The aim here is to find the biaxial strain in the (001) plane for which BiFeO3 (P4mm) has a volume per atom of 13.11 Å³, to within 0.01 Å³. Calculations were carried out with VASP at the rev-vdW-DF2 level. Runs are available at -1.6, -0.8, 0, +0.8 and +1.6 % and at no other settings.

A calculation at -1.6 % gives a value of 12.94 Å³. Given that stretching a crystal usually gives it more volume, and that the value found so far is too low, the search continues at -0.8 %. The result there is 13.03 Å³. A straight line through the last two runs reaches the target at about -0.09 %. The nearest available setting is 0 %, which gives 13.11 Å³. With the target of 13.11 Å³ now matched within the tolerance, the search ends after three runs.